**Searching crystals that contain aluminium for a target minimum direct gap**

Target: a minimum direct gap of 4.2 eV, within 0.2 eV, among 11 crystals that contain aluminium. Candidates are computed one by one using revPBE in VASP 6.6.1. Relaxation of the structures was done earlier with PBEsol. Candidates and their mean atomic mass, known beforehand:

```
candidate  structure  mean atomic mass (u)
Al2SiGeO7         Cm                 24.24
YAlO3           Pnma                 32.78
ZnAl2O4       spinel                 26.19
Al2AsP           R3m                 39.96
Al2AsP            Pm                 39.96
Al2O3           R-3c                 20.39
AlGaIn2O6         R3                 42.23
Al2GaN3         P3m1                 27.62
GaAlAs2           Cm                 61.64
ScAlN2          P3m1                 24.99
AlCuC2O6         R-3                 21.05
```

Earlier results for crystals that contain aluminium show that those with a higher mean atomic mass mostly have a smaller minimum direct gap, which guides the choice.

We start with Al2AsP (R3m), which gives 2.3 eV. Too low. Next is ZnAl2O4, with the lower mean atomic mass of 26.19 u, giving 4.2 eV. This lies close enough to the target of 4.2 eV, which makes this crystal the answer.